### Finding the share of Te replaced by Se that gives WSnTe4 (Imma) a chosen density of states near the Fermi level

Calculations with optB88-vdW in CP2K are used to find the share of Te replaced by Se at which the density of states near the Fermi level of WSnTe4 (Imma) comes to 0.533 states/eV per atom, within 0.006 states/eV per atom. For this question the available settings are 0, 25, 50, 75 and 100 %. No other values can be computed.

A first run is made at 50 %. It gives 0.518 states/eV per atom. With the result too low and only one point so far, a second run at 0 % is needed. It yields 0.565 states/eV per atom.

A straight line through the last two runs reaches the target at about 34 %. The nearest available setting is 25 %, which gives 0.549 states/eV per atom. Neither of the adjacent settings 25 % and 50 % gives a result within the tolerance, although the target of 0.533 states/eV per atom lies between them. The nearer one is 50 %, with 0.518 states/eV per atom. If the result varied linearly between them, the target would be reached at about 38 %.

All runs from the preceding steps appear in the table below, kept in the order in which they were made.

| share replaced (%) | DOS within 0.4 eV of the Fermi level (states/eV per atom) |
|---|---|
| 50 | 0.518 |
| 0 | 0.565 |
| 25 | 0.549 |